At which biaxial strain in the (0001) plane does the mean nearest-neighbour distance of Hf6NiSb2 (P-62m) reach 2.767 Å, within 0.001 Å? Calculations with PBEsol in VASP answer this. Runs can only be done at -1, -0.5, 0, +0.5 and +1 %. Nothing in between is available.

At 0 %, the first calculation yields 2.770 Å. The value so far is too high. Since stretching a crystal usually moves its atoms apart, the next run moves to -1 %, which gives 2.764 Å. A straight line through the last two runs reaches the target at about -0.50 %. The nearest available setting is -0.5 %, which gives 2.767 Å. The target of 2.767 Å is met within the tolerance, and the search finishes after three runs.